The question here is at which share of F replaced by H the volume per atom of CaF2 (fluorite) reaches 13.30 Å³, within 0.02 Å³. Calculations with TM in VASP 6.6.1 are used to answer it. Calculations can be run only at the following settings: 0, 37.5, 50, 87.5 and 100 %.

Starting at 37.5 %, the calculation gives 13.35 Å³.

The value is above the target. With only one run it is not yet clear which direction lowers it, so the next run is at 50 %, which gives 13.30 Å³. That is within the accepted range of the target, so the search finishes here.